## Finding the strain along [1-100] under uniaxial stress that gives GdCuSn (P6_3mc) a chosen volume per atom

The aim here is to find the strain along [1-100] under uniaxial stress at which the volume per atom of GdCuSn (P6_3mc) comes to 22.36 Å³, within 0.02 Å³. Each step is a MACE-MPA-0 calculation run in MACE 0.3.16. Calculations are available only at -1, 0, +1 and +2 %, so the answer has to be one of these settings.

At +2 %, the starting point, the result is 22.51 Å³. At present the result is too high. We know that stretching a crystal usually gives it more volume, and this points towards +1 %. That setting gives 22.42 Å³. Drawing a straight line through the last two results, we expect the target near +0.3 %. We therefore run at 0 %, the closest available setting, and obtain 22.33 Å³. The results for the adjacent settings 0 % and +1 % straddle 22.36 Å³, and neither is close enough. Of the two, 0 % is nearer, giving 22.33 Å³. Drawing a straight line between the two results, one would expect to reach the target at about +0.3 %.